Runs with PET-MAD-S 1.6 in UPET 0.3.1 determine at which strain along [001] under uniaxial stress the volume per atom of TiW3 (P2/m) comes to 15.978 Å³, within 0.009 Å³. The available settings are limited to -1.5, -0.75, 0, +0.75 and +1.5 %.

A first run at -1.5 % yields 15.879 Å³.

So far the result is too low, and because stretching a crystal usually gives it more volume, the search moves to -0.75 %: 15.926 Å³.

The last two runs, joined by a straight line, put the target at about +0.08 %. The run at 0 %, nearest available, gives 15.973 Å³.

This is within the tolerance. The search is complete after three runs.